## Which of the crystals that contain zirconium has the wanted Young's modulus

We look among 11 crystals that contain zirconium for one whose Young's modulus is 32 GPa, to within 8 GPa. Each candidate is calculated separately with SevenNet-l3i5+D3(BJ) in SevenNet.

The table lists the formation energy of every candidate, taken from earlier calculations.

\begin{tabular}{lrr}
\hline
candidate & structure & formation energy (eV/atom) \\
\hline
ZrHfCl8 & P2 & -1.930 \\
Zr3HfS8 & R-3m & -1.639 \\
ZrHfGe2O8 & I-4 & -2.636 \\
Zr2Hf3S10 & C2/m & -1.672 \\
Zr3Hf2O10 & R-3m & -3.434 \\
ZrSi3Sn2O12 & P1 & -2.362 \\
Zr2HfSe6 & C2/m & -1.326 \\
Sr2ZrTiO6 & Amm2 & -3.240 \\
ZrHfO4 & I4\_1/a & -3.478 \\
ZrHfSeS5 & Pm & -1.312 \\
Na3ZrF8 & Cmcm & -2.990 \\
\hline
\end{tabular}

Earlier results for crystals that contain zirconium show that those with a higher formation energy mostly have a lower Young's modulus. That guides the choice here.

1. Zr3Hf2O10 first. Its Young's modulus is 258 GPa.
2. Since that is too high, we pick a crystal with a higher formation energy, namely ZrHfSeS5 at −1.312 eV/atom. It gives 36 GPa.

That matches the target of 32 GPa, so this crystal is the one, found after two runs.